We run GPAW with PBE on Cr2FeSe2S2 (C2/m) and change the biaxial strain in the (001) plane until the strain normal to the plane lands on -0.947 %, within 0.100 %. The runs are limited to -1.6, -0.8, +0.8 and +1.6 %, and nothing in between.

The first run, at -0.8 %, gives 0.523 %. Right now we are too high. Here the physics helps: a crystal that is stretched in a plane usually gets thinner across it. That points us to +0.8 %, which gives -0.518 %. The linear estimate from the last two runs puts the target at about +1.46 %. So we go to +1.6 %, the nearest setting we have, which gives -1.001 %. Close enough: the result sits within the tolerance, so the search ends here.